At which biaxial strain in the (0001) plane does the in-plane stress of W4Te3Se5 (P3m1) come to 2.5 GPa, within 0.3 GPa? Calculations with PET-MAD-S 1.6+D3(BJ) in UPET 0.3.1 are used to answer this. Results can be obtained for -1.5, -0.75, +0.75 and +1.5 %, and for no setting in between or beyond.

The first run, at −1.5 %, gives −2.9 GPa.

The next run uses +0.75 % and gives 1.3 GPa. It was chosen because the value so far is too low and more stretching needs more tensile stress.

The linear estimate from the last two runs is about +1.39 %. The closest setting that can be run is +1.5 %, and it gives 2.5 GPa.

This meets the target within the tolerance. The search ends after three runs.